Selecting one of the crystals that contain silicon by its minimum direct gap

Which of 11 crystals that contain silicon has a minimum direct gap of 2.0 eV, within 0.2 eV? The minimum direct gap is calculated for one candidate at a time with PBEsol in Quantum ESPRESSO 7.5.

For each candidate, the table lists the mean nearest-neighbour distance obtained in earlier calculations.

```
candidate       structure  mean nearest-neighbour distance (Å)
SiO2               P6_222                                1.613
SiSn           I2_12_12_1                                2.497
SiS2               P6_222                                2.144
AlSiP                P3m1                                2.333
Sc2SiGeO7              Cm                                1.752
BaGaSiH              P3m1                                2.126
Si2GeSnO8           I-4m2                                1.693
Li8SiO6            P6_3cm                                1.840
Li4Hf2SiGeO10       P-4m2                                1.829
TiSi2GeN4O2            P1                                1.704
Mg2SiGeSe6             R3                                2.470
```

For crystals that contain silicon, earlier results suggest that the mean nearest-neighbour distance and the minimum direct gap mostly move in opposite directions. Candidates with a larger mean nearest-neighbour distance are therefore expected to have a smaller minimum direct gap. We start with SiO2. Its minimum direct gap comes out as 5.8 eV. Since the value is too high, the next crystal should have a larger mean nearest-neighbour distance. The choice is AlSiP, at 2.333 Å, and it yields 1.9 eV. This crystal is the one that was looked for, so the search ends here.